Effect of biaxial strain in the (010) plane on the minimum direct gap of NaIO2F2 (Cmcm)

The biaxial strain in the (010) plane is varied until the calculated minimum direct gap of NaIO2F2 (Cmcm) comes within 0.006 eV of 4.786 eV. All runs use SCAN in VASP. The crystal structures were relaxed beforehand with PBEsol, a different method from the one used for these values. Calculations can be carried out only at the following settings: -1.2, 0, +1.2 and +2.4 %.

Starting at 0 %, the calculation gives 4.705 eV. The result falls short of the target, but one run does not indicate the direction of change. A second run at +2.4 % gives 4.789 eV. This result lies within the tolerance, and the search ended.